Among 13 crystals of space group Im-3m that contain silver, which one has a density of 8.52 g/cm³, within 0.10 g/cm³? I find out with r2SCAN calculations in VASP 6.6.1, one crystal at a time.

The mean atomic mass is known for all candidates. The table below shows it.

| candidate | mean atomic mass (u) |
|---|---|
| Mg4AgAu3 | 99.5 |
| Ag4Pt | 125.3 |
| Li3ZnAg4 | 64.7 |
| LiZn3Ag4 | 79.3 |
| Mg4TlAg3 | 78.2 |
| In4Ni3Ag | 92.9 |
| Ca3Ag8 | 89.4 |
| AgTe3 | 122.7 |
| Ta7Ag | 171.8 |
| AgSe3 | 86.2 |
| Al4Ni3Ag | 49.0 |
| NbAg7 | 106.0 |
| Mg4Ag3Au | 77.2 |

I choose the candidates using a trend from earlier results: among crystals of space group Im-3m that contain silver, the density is mostly higher where the mean atomic mass is higher. For Li3ZnAg4, the first candidate, I get a density of 7.08 g/cm³. Too low. The next candidate should have a higher mean atomic mass, so I pick LiZn3Ag4 (79.3 u), which gives 8.57 g/cm³. It matches the target of 8.52 g/cm³ within the tolerance, so this is the crystal I was looking for.